# Screening crystals that contain strontium for a required Young's modulus

Using MACE-MPA-0 in MACE 0.3.16, we calculate the Young's modulus of 11 crystals that contain strontium one by one until we find a value within 7.00 GPa of 43.86 GPa. From earlier calculations, the formation energy of each candidate is already known:

```
candidate  structure  formation energy (eV/atom)
Sr3PbO         Pm-3m                      -1.519
SrGe2PbO6      Fm-3m                      -1.895
Sr2TiIrO6     P4/mbm                      -2.529
NaSrTa2O6       Cmmm                      -2.941
SrEuGa8         C2/m                      -0.444
Sr3Ca5        I4/mmm                       0.017
Sr2SnPbO6       C2/m                      -2.123
SrCaC2O6         R-3                      -2.452
Sr2MgPd2        C2/c                      -0.600
SrTi2PbO6       Amm2                      -2.888
SrAu2SnO4      P-3m1                      -1.216
```

For crystals that contain strontium, previous results indicate that the Young's modulus mostly falls as the formation energy rises: a higher formation energy tends to mean a lower Young's modulus. The choice of candidate follows this trend.

We start with NaSrTa2O6. It gives 211.60 GPa. Too high. We move to a crystal with a higher formation energy, namely Sr2MgPd2 (-0.600 eV/atom), which gives 50.37 GPa. This crystal meets the target of 43.86 GPa within the tolerance, so it is the one we were looking for, found after two runs.